Share of Al replaced by Sn and the lattice parameter c of Al5GaN6 (Cm)

We search for the share of Al replaced by Sn that brings the lattice parameter c of Al5GaN6 (Cm) to 7.3441 Å within 0.0200 Å, using LDA in VASP 6.6.1. The available runs cover 0, 6.67, 10 and 20 % and no settings in between.

The search begins at 10 %, which gives 7.4783 Å. That lies above the target. One run cannot show which way to move, so the next run goes to 6.67 % and gives 7.4407 Å.

The step helps but does not reach the target. The next run, at 0 %, gives 7.3346 Å. This is close enough to 7.3441 Å to meet the tolerance, so no further runs follow. Between the calculated points, the value reaches exactly 7.3441 Å at roughly 0.60 %.